Which of 11 crystals that contain aluminium has a Debye temperature of 299 K, within 20 K? We calculate the Debye temperature for one candidate at a time, with SevenNet-l3i5 in SevenNet. We already have the mean nearest-neighbour distance for all candidates from earlier calculations. They are listed below.

| candidate | structure | mean nearest-neighbour distance (Å) |
|---|---|---|
| Al3GaIn2As3N3 | Cm | 2.0976 |
| ScAl3O6 | R-3 | 1.8983 |
| AlIn4N5 | R3m | 2.0967 |
| SrAl2Ge2O8 | P-3 | 1.8141 |
| Sc2TiAlO6 | P4/mmm | 2.0109 |
| Zr5Al2C3 | R-3m | 2.4501 |
| Al4In4SbAs3P4 | Cm | 2.4770 |
| AlGa2InO6 | P-3m1 | 1.9814 |
| Al3GaSb2As2 | Pmm2 | 2.5654 |
| Al6As5P | P3m1 | 2.4510 |
| TiNbAlC | P-6m2 | 2.3259 |

For crystals that contain aluminium, earlier results link mean nearest-neighbour distance and Debye temperature. Where the mean nearest-neighbour distance is larger, the Debye temperature is mostly lower. This helps us pick candidates. We begin with Al6As5P and obtain 361 K. Too high. We need a larger mean nearest-neighbour distance, so we take Al3GaSb2As2 (2.5654 Å). It gives 262 K. Linear estimate puts the mean nearest-neighbour distance at about 2.5226 Å, so Al4In4SbAs3P4 (2.4770 Å) is next. It gives 302 K. So this is the crystal we were looking for.